A beginner's guide to choosing among tin-doped crystals by substitution energy

Which of 12 tin-doped crystals has a substitution energy of 0.98 eV, within 0.10 eV? We calculate the substitution energy with PET-OMAD-S+D3(BJ) in UPET, one candidate at a time.

From earlier calculations, we already know the change in volume per atom of each candidate. They are listed here.

| candidate | crystal structure | defect | change in volume (%) |
|---|---|---|---|
| Sc4In3N7 | C2/m | Sn-doped, cell of 28 atoms | −0.219 |
| Ga3As2P | P3m1 | Sn-doped, cell of 24 atoms | 3.048 |
| BiSb5Te6 | P3m1 | Sn-doped, cell of 36 atoms | 0.017 |
| In2SbP | P-4m2 | Sn-doped, cell of 32 atoms | −0.017 |
| ZnTe | wurtzite | Sn-doped, cell of 36 atoms | 0.108 |
| Ga3InCu4O8 | P2/m | Sn-doped, cell of 32 atoms | 2.886 |
| Al5GaSb6 | P3m1 | Sn-doped, cell of 36 atoms | 0.947 |
| GaInCu2O4 | P-3m1 | Sn-doped, cell of 32 atoms | 2.849 |
| Ga4AsN3 | P-43m | Sn-doped, cell of 32 atoms | 1.894 |
| SiC | R3m | Sn-doped, cell of 40 atoms | 2.393 |
| In5As4P | R3m | Sn-doped, cell of 30 atoms | 0.292 |
| SiGeO4 | P-42_1m | Sn-doped, cell of 24 atoms | 3.859 |

Among tin-doped crystals, earlier results show that the substitution energy is mostly higher when the change in volume per atom is larger. This guides our choice of candidate. First up is Sn-doped GaInCu2O4, for which we obtain 1.14 eV. To bring the value down toward the target, we try Sn-doped SiC, with a smaller change in volume per atom of 2.393 %. The result is 3.10 eV. The result for Sn-doped SiC moved away from the target, against the rule of thumb. So the change in volume per atom is not all that counts, and we go on with the search. We are above the target, so we go to Sn-doped Sc4In3N7, whose change in volume per atom of −0.219 % is smaller. This gives −0.06 eV. A linear estimate from the last two results suggests a change in volume per atom of about 0.641 %. Among the crystals still left, Sn-doped Al5GaSb6 is nearest, at 0.947 %. Its result is 0.35 eV. The result is below the target. Following the rule of thumb, we move to a larger change in volume per atom and choose Sn-doped Ga4AsN3 (1.894 %), which gives 1.01 eV. We are now close enough to the target of 0.98 eV, and this crystal is the one we wanted.